The task is to find, among 9 crystals that contain cadmium, one whose electronic permittivity is 4.90 to within 0.10. Each candidate is calculated in turn with r2SCAN+D4 in the unnamed plane-wave code.

Earlier calculations provide the minimum direct gap for all candidates, listed here.

| candidate | minimum direct gap (eV) |
|---|---|
| MgZnCd2S4 (Pm) | 2.253 |
| Ca2CdO3 (P-3m1) | 3.330 |
| Cd4SeS3 (P-43m) | 1.406 |
| CdS (wurtzite) | 1.662 |
| RbCdF3 (cubic perovskite) | 5.662 |
| Mg3Zn2CdSe3S3 (P31m) | 2.414 |
| ZnCd2S3 (Imm2) | 1.800 |
| CdS (zinc blende) | 1.569 |
| CdF2 (fluorite) | 4.322 |

Earlier results for crystals that contain cadmium show that those with a larger minimum direct gap mostly have a lower electronic permittivity. We use this to guide the choice.

Our first calculation is for ZnCd2S3, with a result of 5.50. That is too high, so we turn to a crystal with a larger minimum direct gap: Mg3Zn2CdSe3S3, with 2.414 eV. It gives 4.93. This crystal is the one we were looking for, since its result lies within the tolerance of the target.